### Finding a crystal with a chosen elastic constant C44 among crystals that contain cobalt

This search covers 10 crystals that contain cobalt. The target is an elastic constant C44 of 103.62 GPa, within 3.00 GPa, calculated with BEEF-vdW in VASP for one candidate at a time. From earlier calculations, the candidates have the following values of formation energy.

```
candidate,structure,formation energy (eV/atom)
Al4Co2RhRu,I4/mmm,-0.75
Fe2CoSn,F-43m,0.02
Fe2CoPb,F-43m,0.38
In2Co,P4/mmm,0.08
Al4Co2AgRu,I4/mmm,-0.45
ZnFeCo2,Heusler,-0.04
InFeCo2,Heusler,0.07
GaFeCo2,Heusler,-0.23
FeCo2Pb,Heusler,0.34
Fe2CoGe,F-43m,-0.15
```

Earlier results for crystals that contain cobalt show that those with a higher formation energy mostly have a lower elastic constant C44. This guides the choice of candidates.

The calculation for In2Co, the first candidate, gives an elastic constant C44 of 32.17 GPa. The result falls short of the target, so the search turns to a lower formation energy. With Al4Co2RhRu, whose formation energy is −0.75 eV/atom, the value is 125.49 GPa. A linear estimate places the target at a formation energy of about −0.56 eV/atom. Among the remaining candidates, Al4Co2AgRu is nearest with −0.45 eV/atom, and its result is 102.68 GPa. This matches the target of 103.62 GPa within the tolerance, so the search is complete.